Which of the crystals of space group P4mm has the wanted volume per atom

We search 10 crystals of space group P4mm for one with a volume per atom of 11.76 Å³, within 0.20 Å³. One candidate at a time is calculated with LDA in SIESTA. We already know the mean atomic mass of each candidate. These values are listed here.

| candidate | mean atomic mass (u) |
|---|---|
| HfPbO3 | 86.74 |
| SrZrO3 | 45.37 |
| CoPdSiGe | 66.52 |
| MgGeO3 | 28.99 |
| Zr2Ti2CuAg | 74.93 |
| Sc2CuAg | 65.33 |
| Al2BiSb | 96.18 |
| Cr2Cu6BrClO8 | 40.48 |
| Al3NiPtRh | 72.94 |
| Ag2Au3Pt | 166.96 |

To decide which candidate to try, we use what is known about crystals of space group P4mm. Earlier results show that those with a higher mean atomic mass mostly have a larger volume per atom.

We start with HfPbO3, which gives 13.73 Å³.

To lower the result, we choose a lower mean atomic mass. The candidate CoPdSiGe (66.52 u) gives 12.94 Å³.

From the last two results, a straight line points to a mean atomic mass near 36.32 u. Cr2Cu6BrClO8 is nearest among those left, with 40.48 u, and gives 11.87 Å³.

This matches the target of 11.76 Å³ within the tolerance, so this crystal is the one we are looking for.